# Target lattice parameter a of CdO (zinc blende) via control of share of Cd replaced by Y

Target: lattice parameter a of CdO (zinc blende) equal to 5.036 Å, tolerance 0.003 Å. Variable: share of Cd replaced by Y. Method: LDA. Program: CP2K 2026.2. Runs are available only at the following settings: 0, 6.25, 12.5 and 25 %.

The first run is made at 12.5 % and gives 5.049 Å.

Result too high. To establish the direction, the next run is at 6.25 %: 5.035 Å.

This is within the tolerance, and the search ends.